Our goal here is a lattice parameter c of 10.51 Å for HgH4C3I2N (P-1), within 0.03 Å. We vary the pressure and calculate each setting with r2SCAN+D4 in the unnamed code. The runs are limited to 0, 2, 4 and 8 GPa, and nothing in between.

We begin with 8 GPa, which gives 10.37 Å. Right now we are too low. Here the physics helps: pressure usually shortens the lattice parameters. That points us to 2 GPa, which gives 10.68 Å.

Fitting a straight line to the last two results, we land at roughly 5.3 GPa. The closest setting is 4 GPa, and there we get 10.53 Å. We now hit 10.51 Å within the tolerance, which finishes the search after three runs.

Here are all the runs we just went through, in the order we made them.

\begin{tabular}{lr}
\hline
pressure (GPa) & c (Å) \\
\hline
8 & 10.37 \\
2 & 10.68 \\
4 & 10.53 \\
\hline
\end{tabular}